Which biaxial strain in the (0001) plane gives the wanted minimum optical phonon frequency for TiSiC2 (P3m1)

Target: a minimum optical phonon frequency of 101 cm⁻¹ for TiSiC2 (P3m1), within 2 cm⁻¹. The setting to vary is the biaxial strain in the (0001) plane. All runs use PBEsol in VASP 6.6.1. Only -1, 0, +1 and +2 % can be used. Other settings are not available for runs.

First run: at 0 %, the value is 92 cm⁻¹. That is too low. The direction is not yet known. A second run goes at +1 %. It gives 102 cm⁻¹. The result meets the target of 101 cm⁻¹ within the tolerance. The search stops after two runs. Interpolated between the runs, the value would be exactly 101 cm⁻¹ at about +0.90 %.